## Finding the strain along [001] under uniaxial stress that gives InAs (zinc blende) a wanted uniaxial stress

We want to find the strain along [001] under uniaxial stress at which InAs (zinc blende) attains a uniaxial stress of 0.661 GPa, to within 0.100 GPa. This is done with a series of calculations using LDA in CP2K. The settings available for the runs are limited to -2.4, -1.2, +1.2 and +2.4 %.

We begin at +2.4 %, where the calculation yields 1.243 GPa.

The result up to this point is too high. It is known that more stretching needs more tensile stress, so the setting has to be shifted accordingly, and with +1.2 % the calculation gives 0.591 GPa.

This meets the target of 0.661 GPa within the tolerance, and so the search is finished.

By interpolating between the results, we estimate that 0.661 GPa exactly would correspond to about +1.33 %.